Finding the biaxial strain in the (100) plane that gives BiSbAs2O10 (P-1) a chosen minimum direct gap

What biaxial strain in the (100) plane gives BiSbAs2O10 (P-1) a minimum direct gap of 0.96 eV, within 0.01 eV? WC calculations in SIESTA 5.4.2 provide the answer. Calculations are available only at -2, -1, 0, +1 and +2 %.

At 0 %, the first run gives 0.98 eV. The result lies above the target, and one run cannot tell which way to move. Trying −1 % gives 1.03 eV. The step moved away from the target. Going to the other side, at +2 %, gives 0.85 eV. With the target bracketed by 0 % and +2 %, the next run, at +1 %, gives 0.92 eV. The search ends without a match. Settings 0 % and +1 % are neighbours whose results enclose 0.96 eV, yet both miss the tolerance. The best available is 0 % (0.98 eV), and interpolating between the two gives about +0.3 %.